We look for the biaxial strain in the (001) plane that gives HfW2GeO10 (Pmm2) a volume per atom of 12.53 Å³, within 0.03 Å³, using PBEsol calculations in VASP 6.6.1. Keep in mind that calculations are possible at -3, -2, -1 and 0 % only.

At -1 %, the first run gives 12.35 Å³. So far the result is too low, and it is known that stretching a crystal usually gives it more volume. The search therefore continues with 0 % and obtains 12.53 Å³. This result lies within the tolerance, and the search ends here.